Among 17 crystals of space group Cm, one with a formation energy of -2.625 eV/atom within 0.100 eV/atom is sought. LDA calculations in SIESTA, one candidate at a time.

Known mean nearest-neighbour distances of the candidates, taken from earlier calculations, are listed below.

```
candidate,mean nearest-neighbour distance (Å)
BaSrZrHfO6,2.17
AlGa5Sb4As2,2.52
AlGaIn4As3P3,2.47
ZnCd3S4,2.41
Ga4In2Se3S3,2.41
Mg2Zn3CdTe2Se4,2.49
GaSbTeSe2,2.73
In4As2PN,2.38
Al2B2PN3,1.61
TaNb3O10,1.92
Al2GaInO6,1.84
Mg4TeSe2S,2.53
Ga3InSbAs3,2.49
GaIn3N4,2.03
Al2In4Sb3P3,2.55
Al4As3P,2.40
AlGa5As2N4,2.02
```

The search is guided by earlier results for crystals of space group Cm: where the mean nearest-neighbour distance is larger, the formation energy is mostly higher as well.

For Al2In4Sb3P3, the first candidate, formation energy is -0.168 eV/atom.

Above the target, so a smaller mean nearest-neighbour distance is tried next. Al2GaInO6, at 1.84 Å, gives -2.690 eV/atom.

This crystal is the one looked for, and the search ends here.